### Screening crystals of space group I-4 by Young's modulus

The question was which of 12 crystals of space group I-4 has a Young's modulus of 89 GPa, within 3 GPa. The Young's modulus had to be calculated with MACE-MPA-0 in MACE 0.3.16 for one candidate at a time.

Earlier calculations provide the mean nearest-neighbour distance for all of the candidates, which I list here.

| candidate | mean nearest-neighbour distance (Å) |
|---|---|
| BPS4 | 1.959 |
| La8Sn5Pb | 3.270 |
| AlGaAg2Te4 | 2.703 |
| AlGa4As5 | 2.479 |
| BaLiAgGeSe4 | 2.586 |
| AlGaAg2Se4 | 2.495 |
| Zn4BeSe5 | 2.373 |
| AlGaAg2S4 | 2.360 |
| Mg4SiSnO8 | 1.857 |
| AlGa4P5 | 2.383 |
| ZrHfNbGeO8 | 1.928 |
| In4SbAs2P | 2.654 |

Among crystals of space group I-4, a larger mean nearest-neighbour distance has mostly gone together with a lower Young's modulus in earlier results, and this guided the search. The first calculation, for ZrHfNbGeO8, gave 177 GPa. To bring the value down, the next crystal needed a larger mean nearest-neighbour distance. I took AlGaAg2Te4, with 2.703 Å, and the result was 39 GPa. From a linear estimate through the last two results, a mean nearest-neighbour distance of about 2.422 Å would be needed. The nearest candidate left was AlGa4P5, at 2.383 Å, giving 107 GPa. A linear estimate from the last two results gives a mean nearest-neighbour distance of about 2.468 Å. The closest remaining candidate is AlGa4As5, with 2.479 Å, which gave 87 GPa. This is the crystal I was looking for, so the search ends here.